Searching crystals that contain oxygen for a chosen maximum zone-centre phonon frequency without LO shift

Among 8 crystals that contain oxygen, we looked for one with a maximum zone-centre phonon frequency without LO shift of 294 cm⁻¹, allowing 10 cm⁻¹, and evaluated the candidates one by one with rigid-ion Morse in LAMMPS 22 Jul 2025. For each candidate the mean nearest-neighbour distance is already known from earlier calculations:

\begin{tabular}{lrr}
\hline
candidate & structure & mean nearest-neighbour distance (Å) \\
\hline
MgNiO2 & C2/m & 2.103 \\
Sr4ZrO6 & R-3c & 2.280 \\
SiGeO4 & I4\_1md & 1.831 \\
ZrSiO4 & I4\_1/amd & 1.682 \\
Sr2ZrSnO6 & Fm-3m & 2.213 \\
BaCaGe2O6 & P4/mmm & 2.053 \\
SrO & rock salt & 2.573 \\
Ge2SnO6 & C222 & 1.736 \\
\hline
\end{tabular}

The choice is guided by earlier results for crystals that contain oxygen, in which a larger mean nearest-neighbour distance mostly came with a lower maximum zone-centre phonon frequency without LO shift.

1. A first calculation for Ge2SnO6 yields a maximum zone-centre phonon frequency without LO shift of 1037 cm⁻¹.
2. This is too high, so we turned to a crystal with a larger mean nearest-neighbour distance: SrO, whose mean nearest-neighbour distance is 2.573 Å, gives 298 cm⁻¹.

This lies within the tolerance around the target of 294 cm⁻¹, so this crystal is the one sought, found after two runs.